## Finding the share of Al replaced by Ge that gives Al2O3 (C2/m) a target lattice parameter b

This search asks which share of Al replaced by Ge gives Al2O3 (C2/m) a lattice parameter b of 2.950 Å, within 0.001 Å. The calculations are done with MACE-MPA-0 in MACE. Runs can be done at 0, 8.33, 12.5 and 25 %, but not at any setting in between or beyond.

At 12.5 %, the first result is 2.943 Å. The value is below the target, but one run alone cannot tell us which way to move. A second run at 25 % gives 2.951 Å. That falls close enough to 2.950 Å, and the search is done.